**Which biaxial strain in the (001) plane gives YTaO4 (I-4m2) the wanted mean nearest-neighbour distance**

Finding the biaxial strain in the (001) plane at which the mean nearest-neighbour distance of YTaO4 (I-4m2) is 2.022 Å, within 0.001 Å, took several r2SCAN calculations in VASP, which I describe below. I should add that I can only run the calculations at 0, +0.8, +1.6 and +2.4 % and at nothing in between.

My starting point was 0 %, and the result there was 2.015 Å. Since the value was too low and stretching a crystal usually moves its atoms apart, the sensible next step was +0.8 %. It gave 2.019 Å.

A linear estimate from the last two runs gives roughly +1.40 %, and since +1.6 % is the nearest available setting, I ran that and obtained 2.022 Å. Since this lies within the tolerance, the search was complete after three runs.